Finding the pressure that gives PdPb2 (I4/mcm) its target mean nearest-neighbour distance

At which pressure does the mean nearest-neighbour distance of PdPb2 (I4/mcm) hit 2.939 Å, within 0.001 Å? We find out by running PBEsol calculations in Quantum ESPRESSO 7.5. Keep in mind that the calculations can only be done at 0, 0.5, 1 and 2 GPa.

We start at 2 GPa and get 2.917 Å. So far the result is too low. We know that pressure usually brings the atoms closer together, so that points to 1 GPa as the next setting. It gives 2.928 Å. The straight line through the two most recent runs hits the target around 0.00 GPa. At 0 GPa, the nearest available setting, we get 2.939 Å. That is inside the tolerance, so the search stops here after three runs.